# Finding a crystal with a chosen formation energy among crystals that contain cobalt

Out of 12 crystals that contain cobalt, the goal is one with a formation energy of -0.47 eV/atom, within 0.02 eV/atom. Candidates are calculated one after another with PBEsol in GPAW. From earlier calculations we already know the mean nearest-neighbour distance of each candidate:

| candidate | mean nearest-neighbour distance (Å) |
|---|---|
| FeCo8Se6S2 (I4/mmm) | 2.222 |
| TaCo4Mo (F-43m) | 2.464 |
| Ga6CoIr (Pmn2_1) | 2.383 |
| Co2SiGe (P2_1) | 2.327 |
| MnCoPdPt (P4mm) | 2.637 |
| Al6CoCu2 (P-3m1) | 2.428 |
| MnFeCo3Ni3 (R-3m) | 2.463 |
| AlCoRh (P3m1) | 2.502 |
| CoRu (P-3m1) | 2.484 |
| FeCo2S4 (spinel) | 2.131 |
| CoNiSi2Ge2 (P4mm) | 2.352 |
| Fe3CoNiPt (P4mm) | 2.482 |

What helps in picking candidates is that, for crystals that contain cobalt, earlier results mostly pair a larger mean nearest-neighbour distance with a higher formation energy. The first candidate is Al6CoCu2, and its formation energy comes out at -0.22 eV/atom. The result is above the target, so I moved to a crystal with a smaller mean nearest-neighbour distance, namely Co2SiGe (2.327 Å). That gives -0.48 eV/atom. So this crystal is the one, found after two runs.